There are 12 crystals of space group Pmm2 that contain phosphorus to choose from, and the one wanted has a minimum optical phonon frequency of 50.11 cm⁻¹, to within 4.00 cm⁻¹. Its minimum optical phonon frequency is found by calculations with PBEsol in GPAW 26.7.0, done for one candidate after another. The following table gives the mean atomic mass of all candidates, which is known beforehand.

| candidate | mean atomic mass (u) |
|---|---|
| Al4SbAsP2 | 45.8 |
| Ca3SbP | 54.6 |
| GaInSbP | 84.3 |
| B4SbAsP2 | 37.7 |
| TaNbP2 | 84.0 |
| Al4Sb3P | 63.0 |
| Al2In2Bi3P | 117.7 |
| Nb2AsP | 72.9 |
| AuAsPI | 107.4 |
| AlTlAsP | 84.3 |
| Al4Bi2SbP | 84.8 |
| Al2In2Sb3P | 85.0 |

For crystals of space group Pmm2 that contain phosphorus, previous calculations suggest that a higher mean atomic mass usually goes together with a smaller value of the minimum optical phonon frequency. The search made use of this trend.

Al4Bi2SbP is calculated first, with a result of 34.28 cm⁻¹.

The result lies below the target, so Nb2AsP is tried next, as its mean atomic mass is lower (72.9 u). It gives 81.88 cm⁻¹.

A linear estimate points to a mean atomic mass of about 80.8 u. Among the remaining crystals, TaNbP2 is closest (84.0 u). For it, 123.17 cm⁻¹ is found.

With TaNbP2, the value moved away from the target instead of closer, which shows that the mean atomic mass does not decide everything. The search therefore continues. Since the result is above the target, a crystal with a higher mean atomic mass is chosen next. This is GaInSbP, whose mean atomic mass is 84.3 u, and it gives 50.53 cm⁻¹.

The result is within the tolerance, which means this crystal is the answer, found after four runs.